The target is a density of 6.53 g/cm³ ± 0.01 g/cm³ for SrZr2PbO6 (Pmm2). The required biaxial strain in the (010) plane is found from PBE runs in GPAW 26.7.0. Calculations are available only at -1.6, -0.8, 0, +0.8 and +1.6 %.

We begin at -1.6 % and obtain 6.61 g/cm³. With the value too high, the next step follows from physics: stretching a crystal usually lowers its density. Hence -0.8 %, giving 6.53 g/cm³. This meets the target of 6.53 g/cm³ within tolerance, ending the search after two runs.